**Selecting from crystals that contain zinc by their minimum direct gaps**

Calculations with LAK, carried out in VASP for one candidate after another, are used to find which of 10 crystals that contain zinc has a minimum direct gap of 0.9 eV within 0.1 eV. For the structures themselves, a prior relaxation with PBEsol was used. Each candidate's mean atomic mass is known beforehand and appears in the table below.

\begin{tabular}{lrr}
\hline
candidate & structure & mean atomic mass (u) \\
\hline
Zn2CdHgS4 & P3m1 & 72 \\
Mg3ZnO4 & Pmmm & 25 \\
ZnSn2O5 & Cmcm & 48 \\
Mg4ZnO5 & R-3m & 24 \\
Zn4SnSe2S3 & R3m & 63 \\
ZnBeSe2 & P3m1 & 58 \\
Mg3ZnF8 & C2/m & 24 \\
Zn4Se3S & R3m & 66 \\
MgZn5O6 & R3 & 37 \\
Ba2Zn3As2O2 & I4/mmm & 73 \\
\hline
\end{tabular}

Within crystals that contain zinc, earlier results show the minimum direct gap mostly falling as the mean atomic mass rises, so that a higher mean atomic mass points to a smaller minimum direct gap. This guides the selection.

1. Calculated first, Zn2CdHgS4 has a minimum direct gap of 1.5 eV.
2. Since the value exceeds the target, the search moves to Ba2Zn3As2O2, whose mean atomic mass of 73 u is higher. Its result is 0.9 eV.

Since this falls within the tolerance, the search is complete and this crystal is the answer.